Question: which of the 8 crystals of the CdI2 type has a band gap of 1.318 eV, within 0.080 eV? I calculate the band gap with PBEsol+D3(BJ) in GPAW, one candidate at a time. Before these calculations I had relaxed all crystal structures with r2SCAN+D3(BJ).

The candidates with their known mean atomic mass:

```
candidate  mean atomic mass (u)
SnS2                         61
SnTe2                       125
SiTe2                        94
SiO2                         20
SiSe2                        62
SnSe2                        92
SnO2                         50
SiS2                         31
```

I go by a trend from earlier results for crystals of the CdI2 type: the ones with a higher mean atomic mass mostly have a smaller band gap.

1. Run 1 is SnO2, giving 1.933 eV.
2. The result is too high. Next is SnS2, with a mean atomic mass of 61 u, which is higher. It gives 1.342 eV.

It matches 1.318 eV within the tolerance, so this is the crystal I wanted.